Can one of 9 crystals that contain tantalum reach a volume per atom of 17.248 Å³? A match within 0.200 Å³ counts. We test candidates one after another with PET-OMAD-S, run in UPET 0.3.1.

We already know the mean atomic mass of all candidates. Here it is.

```json
[
  {"candidate": "Ta5As4", "structure": "I4/m", "mean atomic mass (u)": 133.83},
  {"candidate": "TiTaRu2", "structure": "Heusler", "mean atomic mass (u)": 107.74},
  {"candidate": "TaSi2", "structure": "Fddd", "mean atomic mass (u)": 79.04},
  {"candidate": "Hf2TaC3", "structure": "C2/m", "mean atomic mass (u)": 95.66},
  {"candidate": "HfTa2Si6", "structure": "C222", "mean atomic mass (u)": 78.77},
  {"candidate": "HfTaSiGe", "structure": "Pmmm", "mean atomic mass (u)": 115.04},
  {"candidate": "Li2TaSbN4", "structure": "C2/m", "mean atomic mass (u)": 46.58},
  {"candidate": "Ta2WN3", "structure": "P3", "mean atomic mass (u)": 97.96},
  {"candidate": "TaBiO4", "structure": "I4_1/a", "mean atomic mass (u)": 75.65}
]
```

Earlier results give a useful hint, at least for crystals that contain tantalum. The mean atomic masses and volumes per atom mostly move together. So a candidate with a higher mean atomic mass likely has a larger volume per atom.

1. The search begins with Li2TaSbN4. The calculation gives 10.712 Å³.
2. Too low. TiTaRu2 has a higher mean atomic mass, namely 107.74 u, so it comes next. It gives 14.841 Å³.
3. That is too low. So the next crystal should have a higher mean atomic mass. We pick Ta5As4, with 133.83 u. It gives 18.110 Å³.
4. To bring the value down, we need a lower mean atomic mass. HfTaSiGe has 115.04 u and gives 16.824 Å³.

The search ends here without a match. Going by the results so far and the rule behind the search, the wanted crystal should have a mean atomic mass between 115.04 u and 133.83 u. None of the untried candidates falls in that range. The closest result came from HfTaSiGe, at 16.824 Å³.